Here the question is which of 11 crystals that contain vanadium reaches a formation energy of -0.8842 eV/atom, within 0.0700 eV/atom. We answer it by calculating one candidate after another with PBEsol in Quantum ESPRESSO.

Earlier calculations supply the mean nearest-neighbour distance for all candidates, and the table below lists them.

| candidate | structure | mean nearest-neighbour distance (Å) |
|---|---|---|
| TiTaV2Si8 | C222 | 2.49 |
| Hf4VC5 | R-3m | 2.25 |
| V4N | Pm-3m | 2.10 |
| HfV2WN2 | P4mm | 2.09 |
| TiVWSi6 | P2 | 2.49 |
| HfTaVN3 | P3m1 | 2.14 |
| KVCuN2 | P-4m2 | 2.13 |
| LiVFeO4 | Cmcm | 1.79 |
| V2MnFe | P4/mmm | 2.45 |
| VAl2 | I4/mmm | 2.62 |
| VO2 | P4_2/mnm | 1.91 |

The choice follows a trend from earlier results for crystals that contain vanadium: those with a larger mean nearest-neighbour distance mostly have a higher formation energy.

The search starts with VAl2, whose formation energy comes out at -0.0617 eV/atom. Too high, so we pick a crystal with a smaller mean nearest-neighbour distance. The choice is Hf4VC5, at 2.25 Å, which gives -0.8647 eV/atom. This crystal fits the target of -0.8842 eV/atom, and the search concludes after two runs in total.